The minimum direct gap of AlGa2InO6 (Cm) is to be brought to 3.16 eV, within 0.04 eV, by adjusting the pressure. All runs use r2SCAN in VASP. The crystal structures had been relaxed beforehand with PBE. Only the settings 0, 3, 6, 9 and 12 GPa are accessible to the calculations.

The run at 0 GPa returns 2.34 eV. An extreme setting was used for the first run, and the resulting value fell short of the target. The remaining settings all lie on one side of it. Of these, 6 GPa came next and gave 3.04 eV.

Moving further in the same direction, the next run is made at 9 GPa, with the result 3.15 eV. With this result inside the tolerance, the search stops.